Runs with PBE in GPAW are used to find the thickness of a film with (001) faces at which Na3AsS4 (P-42_1c) reaches a minimum direct gap of 1.665 eV. A deviation of up to 0.030 eV is accepted. The settings available for runs are 7.2, 10.8, 14.4 and 18 Å, and no others.

A run at 14.4 Å comes first. It gives 1.719 eV.

Too high so far. To find the direction, we try 7.2 Å. The result is 2.197 eV.

The last change made things worse. We switch to the other side and try 18 Å. There the value is 1.651 eV.

The tolerance is met, so the search ends. It took three runs in total.